**Search over biaxial strain in the (100) plane for a target mean nearest-neighbour distance in YIn3N4 (Cmmm)**

At which biaxial strain in the (100) plane does the mean nearest-neighbour distance of YIn3N4 (Cmmm) come to 2.333 Å, to within 0.003 Å? Calculations with PBE in VASP are used to answer this. Calculations are available only at the following settings: -1.5, -0.75, 0, +0.75 and +1.5 %.

Starting at −1.5 %, the value obtained is 2.317 Å.

So far the result is too low. It is known that stretching a crystal usually moves its atoms apart. The search therefore moves to −0.75 %, which yields 2.335 Å.

This is close enough to the target of 2.333 Å to satisfy the tolerance. The search therefore ends, having required two runs.